Searching over biaxial strain in the (0001) plane for a target density in Ge11C (P3m1)

At which biaxial strain in the (0001) plane does the density of Ge11C (P3m1) come to 5.257 g/cm³, within 0.010 g/cm³? I answered this with r2SCAN calculations in VASP 6.6.1. The available settings are -0.8, 0, +0.8 and +1.6 %. No runs are possible between or beyond these values.

The first run, at 0 %, gave 5.320 g/cm³. At this point the result was too high. It is known that stretching a crystal usually lowers its density, and that told me which side to search on. The next setting was +0.8 %, with a result of 5.251 g/cm³. Since this lies within the tolerance, no further runs were needed. The search took two runs in total.